### Tuning the lattice parameter a of AlHgO2 (R-3m) by pressure

To find the pressure at which AlHgO2 (R-3m) had a lattice parameter a of 2.8357 Å, within 0.0020 Å, a series of PET-MAD-S 1.6 calculations was run in UPET 0.3.1. Only the settings 0, 2, 4 and 8 GPa were available for the runs.

At 4 GPa, the first run gave 2.8560 Å. The result up to this point had been too high. As pressure usually shortens the lattice parameters, 8 GPa lay on the side that should correct this, and it gave 2.8367 Å. This was within the tolerance, and the search ended there.